Search over biaxial strain in the (001) plane for HfSi2GeO8 (I-4m2), target in-plane stress -3.0 GPa within 0.7 GPa, using MACE-MPA-0+D3(BJ) in MACE. Only -1.6, -0.8, +0.8 and +1.6 % are available as settings.

First run at -1.6 %: -7.2 GPa.

More stretching needs more tensile stress. With the value too low, this points to +0.8 %, which gives 3.1 GPa.

A straight line through the last two results points to about -0.62 %. -0.8 % is the nearest setting and gives -3.4 GPa.

This lies within tolerance. No further runs are needed.